Which of 10 films that contain barium has an ionisation energy of 5.599 eV, within 0.100 eV? Calculations with HSE06@PBE in GPAW, one candidate at a time, can find out. These values rest on structures that had already been relaxed with a different method, PBE. As a starting point, here is the band gap of each candidate from earlier calculations.

| candidate | crystal structure | film | band gap (eV) |
|---|---|---|---|
| Ba2SnO4(001) | I4/mmm | 13.4 Å | 3.7 |
| BaZnPF(100) | P4/nmm | 6.3 Å | 1.5 |
| BaMgC2O6(11-20) | R-3m | 10.2 Å | 5.8 |
| BaSe(110) | rock salt | 4.7 Å | 3.2 |
| BaAg2SnSe4(001) | I222 | 12.9 Å | 1.4 |
| BaTe(110) | rock salt | 22.6 Å | 2.0 |
| BaGeF6(11-20) | R-3m | 11.2 Å | 7.9 |
| BaO2(001) | I4/mmm | 3.5 Å | 4.4 |
| BaSr2CaO4(11-20) | – | 8 Å, Ca at the surface | 3.3 |
| BaWO4(001) | I4_1/a | 12.9 Å | 6.3 |

A useful pattern holds for films that contain barium in earlier results: a larger band gap mostly comes with a higher ionisation energy.

A calculation for BaGeF6(11-20) opens the search and yields 10.869 eV. Too high, then. Next is BaSe(110), whose band gap of 3.2 eV is smaller, and it yields 4.859 eV. Going by a straight line through the last two results, the target should sit at a band gap of about 3.8 eV. Next comes Ba2SnO4(001) (3.7 eV), giving 4.947 eV. Below the target, then. Next in line is BaO2(001), chosen for its larger band gap of 4.4 eV, and it gives 5.539 eV. This crystal fits, and the search ends here.